### Finding a crystal with a wanted band gap among crystals of space group Pm

In this example, the question is which of 9 crystals of space group Pm has a band gap of 0.47 eV, within 0.03 eV. We calculate the band gap for one candidate at a time, using PBE in VASP. Here is the mean nearest-neighbour distance of every candidate, taken from earlier calculations:

| candidate | mean nearest-neighbour distance (Å) |
|---|---|
| AlIn3Sb4 | 2.7942 |
| Sc2AlBP4 | 2.2377 |
| ZrGe3O8 | 1.8223 |
| Zn4Cd4TeSe3S4 | 2.4774 |
| B4Sb2AsP | 2.0689 |
| HfTiCN | 2.1714 |
| Zr2SbAs3S12 | 2.2594 |
| ScVSiGe | 2.5378 |
| GeSnBiSb3Te8 | 2.9978 |

Earlier results for crystals of space group Pm show that those with a larger mean nearest-neighbour distance mostly have a smaller band gap. We can use this to guide the choice.

1. First on the list is GeSnBiSb3Te8, which gives a band gap of 0.00 eV.
2. Because the result is too low, we choose ScVSiGe, whose mean nearest-neighbour distance of 2.5378 Å is smaller. Its result is 0.00 eV.
3. That falls short, so the next candidate is Zr2SbAs3S12, with a smaller mean nearest-neighbour distance of 2.2594 Å. Its result is 0.74 eV.
4. Next, we draw a straight line through the last two results. It meets the target near a mean nearest-neighbour distance of 2.3610 Å, so we take Zn4Cd4TeSe3S4, the closest remaining candidate at 2.4774 Å, and get 0.41 eV.

So far the search has not found a match. From the results and the rule that guided the search, the crystal we want should have a mean nearest-neighbour distance between 2.2594 Å and 2.4774 Å, yet none of the remaining candidates falls in that range. The closest result came from Zn4Cd4TeSe3S4, with 0.41 eV.